Searching among crystals of space group C2 for a wanted effective electron mass

I tried to identify which of 12 crystals of space group C2 has an effective electron mass matching 0.446 mₑ within 0.060 mₑ. For this I ran PBEsol calculations in the unnamed plane-wave code, one candidate at a time. From earlier calculations, I already knew the band gap of each candidate. These values are listed here:

```
candidate     band gap (eV)
Nb2Ag2N3F3            1.203
Zr2SnO6               3.814
Ca3Mg3N4              0.750
Cd2SiGeAs2P2          0.747
Al2Ga4PN5             0.948
Al2Ag2TeSe3           1.013
Li4HfCO6              4.332
Mg2Cd3Sn3O8           0.801
Ge3SnS8               2.037
Li4ZrCO6              4.325
ZnCu2SiSe2S2          0.811
SiSn3O8               1.312
```

For crystals of space group C2, earlier results suggest that the effective electron mass is mostly larger when the band gap is larger. I used this rule to pick candidates. My first calculation was for SiSn3O8, with a result of 0.283 mₑ. Since the result was below the target, I moved to a larger band gap and tried Ge3SnS8 (2.037 eV), which gave 0.407 mₑ. That meets the target of 0.446 mₑ within the tolerance, so this is the crystal I wanted, found after two runs.